## Searching films with (11-20) faces for a wanted electron affinity

Among 10 films with (11-20) faces, the aim is one with an electron affinity of 1.8 eV, within 0.1 eV. Candidates are calculated one after another with HSE06@PBE in GPAW. The crystal structures had been relaxed with PBEsol before these calculations. The band gap for each candidate, from earlier calculations:

```
candidate	crystal structure	film	band gap (eV)
InAgGe2O6(11-20)	R-3	7.8 Å	2.522
SiGe(11-20)	R-3m	7.9 Å, H-capped	1.815
Cs2SnF6(11-20)	P-3m1	6.3 Å	7.705
InAlN2(11-20)	P3m1	6.6 Å	2.175
Al2GaAs3(11-20)	P3m1	10.0 Å	1.364
AlInP2(11-20)	P3m1	10.0 Å	2.137
ZnCd2Te2Se(11-20)	P3m1	6.6 Å	2.253
LiAlS2(11-20)	P3m1	7.5 Å	3.825
Mg2SeS(11-20)	R-3m	3.8 Å	2.829
MgZn3S4(11-20)	P3m1	7.7 Å	4.019
```

The choice of candidates rests on earlier results for films with (11-20) faces: those with a larger band gap mostly have a smaller electron affinity.

The search begins with ZnCd2Te2Se(11-20), whose electron affinity is 3.6 eV. The result is above the target, so I took Cs2SnF6(11-20), with a larger band gap of 7.705 eV. It gives 1.8 eV. This is the crystal in question. The search is finished after two runs.